## Search for a target surface energy among films that contain tellurium

The surface energy of 13 films that contain tellurium is calculated one candidate after another with Stillinger-Weber in LAMMPS, until one is within 0.01 J/m² of 1.00 J/m². For each candidate, the mean nearest-neighbour distance is already known from earlier calculations and is shown in the table.

| candidate | crystal structure | film | mean nearest-neighbour distance (Å) |
|---|---|---|---|
| Zn2TeS(11-20) | R3m | 8.1 Å | 2.430 |
| Zn5Te2SeS2(010) | Imm2 | 8.2 Å | 2.458 |
| Cd2HgTe2Se(11-20) | P3m1 | 9.0 Å | 2.710 |
| Cd4TeSeS2(010) | Cm | 10.7 Å | 2.578 |
| Zn6Te5Se(100) | C2 | 6.4 Å | 2.570 |
| Zn5Te2Se2S(11-20) | R3m | 8.3 Å | 2.466 |
| Zn6TeSe3S2(100) | C2 | 17.9 Å | 2.414 |
| Cd6TeS5(100) | C2 | 6.3 Å | 2.549 |
| Zn5Te3Se2(11-20) | R3m | 8.4 Å | 2.544 |
| Zn5HgTe6(010) | Cm | 13.0 Å | 2.654 |
| HgZnTe2(110) | I-42d | 11.1 Å | 2.684 |
| ZnHg2TeS2(100) | Imm2 | 6.4 Å | 2.474 |
| ZnHgTeSe(11-20) | P3m1 | 6.5 Å | 2.551 |

The choice was guided by earlier results for films that contain tellurium, in which a larger mean nearest-neighbour distance mostly comes with a lower surface energy.

Starting with HgZnTe2(110), the calculated surface energy is 0.56 J/m². The result is too low, so a crystal with a smaller mean nearest-neighbour distance is chosen next: Zn6TeSe3S2(100), with 2.414 Å. It gives 1.00 J/m². The search ends here, as this crystal fits the target. In total, two runs were made.